# Search among crystals that contain selenium for a given transverse speed of sound

The question is which of 8 crystals that contain selenium reaches a transverse speed of sound of 1.78 km/s, within 0.04 km/s. Candidates are calculated one after another using MACE-MPA-0+D3(BJ) in MACE. Earlier calculations give the mean nearest-neighbour distance of every candidate:

| candidate | mean nearest-neighbour distance (Å) |
|---|---|
| LiMg2AlSe4 (I-42m) | 2.4564 |
| Cd8Te6SeS (Pmm2) | 2.7153 |
| CuAgSe (Cmcm) | 2.4479 |
| Y2Cu2SeSO2 (Imma) | 2.3288 |
| Cd4Te2SeS (Cm) | 2.6504 |
| Y4Cu4Se3SO4 (I4mm) | 2.3316 |
| Zn2Cd2TeSe3 (Fmm2) | 2.5403 |
| ZnHgSe2 (P3m1) | 2.5379 |

Guide for the choice: in earlier results for crystals that contain selenium, mean nearest-neighbour distance and transverse speed of sound mostly move in opposite directions, a larger mean nearest-neighbour distance with a lower transverse speed of sound.

A first calculation for Cd4Te2SeS gives 1.49 km/s. That is below the target, so the next candidate should have a smaller mean nearest-neighbour distance: Zn2Cd2TeSe3, whose mean nearest-neighbour distance is 2.5403 Å. It gives 1.75 km/s. The search ends here, with this crystal as the answer.